Target for AlGa3Sb4 (R3m): a volume per atom of 28.706 Å³, within 0.030 Å³. I vary the strain along [0001] under uniaxial stress and calculate each setting with r2SCAN+D3(BJ) in VASP. My calculations are restricted to -2, -1, 0, +1 and +2 %, so the answer has to come from those runs.

At 0 % the first run gives 28.593 Å³. Stretching a crystal usually gives it more volume. With the current value too low, that points me to +2 %, and the run there gives 28.952 Å³. A straight line through the last two runs reaches the target at about +0.6 %. The nearest available setting is +1 %, which gives 28.767 Å³. I end the search without a match. 28.706 Å³ lies between the results for 0 % and +1 %, which are neighbours, yet both miss by more than the tolerance. +1 % comes nearest with 28.767 Å³. Interpolating linearly between them, I would expect 28.706 Å³ at about +0.6 %.